Among 12 crystals that contain phosphorus, the one with an effective electron mass of 0.85 mₑ, within 0.02 mₑ, is sought. The effective electron mass is calculated with PBEsol in the unnamed code for one candidate at a time.

The band gap of each candidate, known from earlier calculations, is listed below.

```
candidate	band gap (eV)
Al3BAs2P2 (Fmm2)	0.8
Na2Mg2SbP (Cm)	0.3
SrCd2AsP (P4mm)	0.7
Al4In3As4P3 (R3m)	0.8
AlGa3As2P2 (Cm)	1.2
Li3PO4 (Pnma)	5.9
Ga6As5P (P3m1)	0.6
Ga2CuPSeS (C222_1)	0.3
Al4Ga2Sb3AsP2 (Pm)	0.3
ZnSiP2 (P-4m2)	0.7
GaBP2 (Ima2)	0.5
LiAsP3HO10 (C2)	4.5
```

Earlier results for crystals that contain phosphorus show that those with a larger band gap mostly have a larger effective electron mass. This is used to guide the choice of candidates.

As the first candidate, GaBP2 is calculated, and its effective electron mass comes out as 0.34 mₑ.

A larger band gap is sought in the next candidate because the last result lies below the target. This leads to LiAsP3HO10, with 4.5 eV, which gives 0.85 mₑ.

This is within the tolerance around the target of 0.85 mₑ, so this crystal is the one sought. The search is ended after two runs.